The question is which of 14 crystals that contain zinc has a volume per atom of 24.71 Å³, within 0.60 Å³. The volume per atom is calculated with PBEsol+D3 in SIESTA, one candidate after the other.

Each candidate's mean atomic mass is already known. It is listed below.

```
candidate	structure	mean atomic mass (u)
Zn4CdSe4S	Imm2	72.2
Zn2HgSe2S	I-4m2	86.9
Mg3Zn5O8	Pm	33.0
ZnIn2O4	spinel	51.3
ZnGa2O4	spinel	38.4
Zn3Te2Se	P3m1	88.4
MgZnI4	P2/m	99.5
K3ZnH5	I4/mcm	20.9
ZnCdSe2	P3m1	83.9
ZnCdSe2	R3m	83.9
Zn4TeSe3	P-43m	78.3
Zn6Te3SeS2	P31m	76.5
LiZnAs	half-Heusler	49.1
ZnS	wurtzite	48.7
```

The search relies on a rule for crystals that contain zinc. From earlier results, those with a higher mean atomic mass mostly show a larger volume per atom.

The search begins with Zn4TeSe3, which gives 23.60 Å³.

The result is below the target. Next is ZnCdSe2 (P3m1), whose mean atomic mass is higher, at 83.9 u. It gives 25.09 Å³.

This is the one that was looked for. The search stops after two runs.